Which of 8 crystals that contain lutetium has a band gap of 2.903 eV, within 0.200 eV? We calculate the band gap for one candidate at a time with PBE in VASP. For each candidate the volume per atom is already known from previous calculations, as shown below.

| candidate | structure | volume per atom (Å³) |
|---|---|---|
| LuInO3 | R32 | 13.73 |
| Lu2Ni3Si5 | Ibam | 14.63 |
| LaLuAl2O6 | Imm2 | 10.68 |
| CsRbLu2Se4 | C2/m | 30.92 |
| LuTaN2F2 | P-4m2 | 12.12 |
| LuAlAu | half-Heusler | 23.07 |
| La2LuAlO6 | R-3 | 12.90 |
| Lu4MgZnPd2 | R-3m | 21.59 |

For crystals that contain lutetium, earlier results link a larger volume per atom to a smaller band gap in most cases. The choice of candidates follows this rule. First we calculate LaLuAl2O6: the band gap is 4.497 eV. The result exceeds the target. We pick a crystal with a larger volume per atom, Lu2Ni3Si5 at 14.63 Å³, and obtain 0.000 eV. The last two results, joined by a straight line, point to a volume per atom near 12.08 Å³. Running LuTaN2F2, whose volume per atom of 12.12 Å³ is the nearest among those left, gives 2.238 eV. This search ends after three runs with no match for the target of 2.903 eV. By the search rule, the volume per atom of the wanted crystal should lie between 10.68 Å³ and 12.12 Å³. No candidate left on the list has a volume per atom there. The best result so far was that of LuTaN2F2, at 2.238 eV.